The aim here is to find the thickness of a film with (001) faces that gives NbW2 (I4/mmm) a density of states near the Fermi level of 1.20 states/eV per atom within 0.05 states/eV per atom. All calculations were done with PBEsol in FLEUR. Prior to these calculations, the crystal structures were relaxed with PBE. Only 4.8, 9.7, 14.5 and 19.4 Å can be used as settings.

At 4.8 Å, the first calculation yields 2.04 states/eV per atom. First run: an extreme setting, and the value is too high. There is nothing further out in that direction, so the search moves the other way. 9.7 Å gives 1.60 states/eV per atom. That moved the result toward the target without reaching it, so the next run was further along, at 14.5 Å. It yields 1.18 states/eV per atom. This is within the tolerance of the target, so I stopped the search here.

For reference, all of these runs are collected in the following table in the order I made them.

| thickness (Å) | DOS within 0.2 eV of the Fermi level (states/eV per atom) |
|---|---|
| 4.8 | 2.04 |
| 9.7 | 1.60 |
| 14.5 | 1.18 |